At which biaxial strain in the (001) plane does the minimum direct gap of MgO (rock salt) come to 8.267 eV, within 0.020 eV? This question is addressed by GLLB-SC calculations performed with GPAW 26.7.0. All structures had been optimised with PBEsol before the present calculations. The search is restricted to the discrete settings 0, +0.8, +1.6 and +2.4 %.

A first run is performed at +0.8 % and gives 8.134 eV.

As the result lies below the target and the direction of change is not yet known, a second calculation is carried out at +2.4 %. It gives 7.858 eV.

A linear estimate based on the last two runs places the target near +0.03 %. The closest setting available is 0 %, which yields 8.276 eV.

The target is reproduced within the tolerance, and the search terminates at this point.